## Finding the isotropic strain that gives Mo (bcc) a target pressure

At which isotropic strain does the pressure of Mo (bcc) reach 22 GPa, within 2 GPa? We answer this with PBE calculations in the unnamed code. Keep in mind that runs are possible only at -3, -2.5, -2, -1.5, -1, -0.5, +0.5, +1, +1.5, +2, +2.5 and +3 %.

The first run, at +1 %, gives −7 GPa. At this point the value is too low. Recall that compressing the lattice raises the pressure. Following this, we move to −2.5 %, which gives 23 GPa. With this, we are within the tolerance of the target, and no further runs are needed.